Calculations with PBEsol in GPAW are used to locate the biaxial strain in the (0001) plane at which the mean nearest-neighbour distance of Cs4Au6S5 (P31m) reaches 2.6475 Å to within 0.0010 Å. Runs are limited to 0, +1.5, +3 and +4.5 %, and no intermediate settings are available.

At 0 %, the starting point, the result is 2.6330 Å. So far the value is too low. It is known that stretching a crystal usually moves its atoms apart. The search therefore moves to +1.5 %, which gives 2.6381 Å.

A straight line through the last two runs reaches the target at about +4.3 %. The nearest available setting is +4.5 %, which gives 2.6507 Å. Since the results at +1.5 % and +4.5 % bracket the target, we choose +3 %, which lies between the two, and obtain 2.6439 Å. None of the available settings gives a result within the tolerance of the target value. The target, 2.6475 Å, lies between the results for +3 % and +4.5 %, which are adjacent settings. The closest result is 2.6507 Å, for +4.5 %, and a straight line between the two results meets the target at about +3.8 %.